Using rev-vdW-DF2 in VASP 6.6.1, I vary the biaxial strain in the (0001) plane until the volume per atom of WMoTe4 (P-6m2) is 25.786 Å³ to within 0.030 Å³. My runs have to be done at one of 0, +0.5, +1 and +1.5 %.

At 0 % the result is 25.410 Å³.

So far the result is too low. I know that stretching a crystal usually gives it more volume, so the next setting to try was +1 %. It gave 25.783 Å³. This is within tolerance, so the search ends after two runs.